Finding the biaxial strain in the (100) plane that gives Sr2RuSnO6 (C2/m) a target volume per atom

At which biaxial strain in the (100) plane does the volume per atom of Sr2RuSnO6 (C2/m) reach 13.028 Å³, within 0.030 Å³? You answer this with PBE calculations in VASP 6.6.1. You can run the calculation only at -1, 0, +1 and +2 %.

You start at 0 % and obtain 13.192 Å³. The current value is too high. From physics we know that stretching a crystal usually gives it more volume, so -1 % is the sensible next choice. It yields 13.030 Å³. At -1 % the result, 13.030 Å³, lies within the tolerance. This takes two runs in total.